The aim here is to find the share of P replaced by Sb at which GaP (wurtzite) has a lattice parameter a of 4.25 Å to within 0.02 Å. We address this with r2SCAN in VASP. Runs are available at 0, 25, 50, 87.5 and 100 % and at no other settings.

Beginning at 100 %, we find 4.32 Å. Because the first run was already at a limit of the range and came out too high, the remaining choices all fall on one side. 87.5 % was next in line and produced 4.26 Å. That result lies within the tolerance, and no further runs were needed. The search took two runs in total.